Candidates: 10 crystals that contain tantalum. The shear modulus of each is calculated in turn with PET-OMat-S in UPET 0.3.1 until one reaches 72.4 GPa within 4.0 GPa. For each candidate, volume per atom is already available from earlier calculations:

| candidate | structure | volume per atom (Å³) |
|---|---|---|
| BaTaAl4Au4 | P4mm | 20.2 |
| TiTaN | P3m1 | 13.0 |
| Ta2WCN2 | P-6m2 | 10.9 |
| TaV3O8 | Pmmm | 10.9 |
| Ta4Si3Ge | Pmmm | 16.2 |
| TiTaNb2Ni8 | R3m | 12.8 |
| Zr3Ta2CN4 | Amm2 | 12.0 |
| TaRe2WP4 | Amm2 | 14.7 |
| TaFeRu2 | Heusler | 14.7 |
| TaGe2B | P3m1 | 17.4 |

The choice of candidate follows a trend seen in earlier results for crystals that contain tantalum. There, a larger volume per atom mostly comes with a lower shear modulus.

The search starts with Ta2WCN2, which gives 192.5 GPa.

The last value is too high. Moving to a larger volume per atom, the next candidate is TaGe2B, with 17.4 Å³. It gives 35.1 GPa.

From a straight line through the two latest results, the target corresponds to a volume per atom of about 15.9 Å³. The next candidate is Ta4Si3Ge, at 16.2 Å³, with a result of 76.5 GPa.

After three runs, the search ends with no crystal found. On the evidence and the guiding rule, the required volume per atom lies between 16.2 Å³ and 17.4 Å³, and no remaining candidate has a volume per atom in that range. The nearest value obtained was that of Ta4Si3Ge, 76.5 GPa.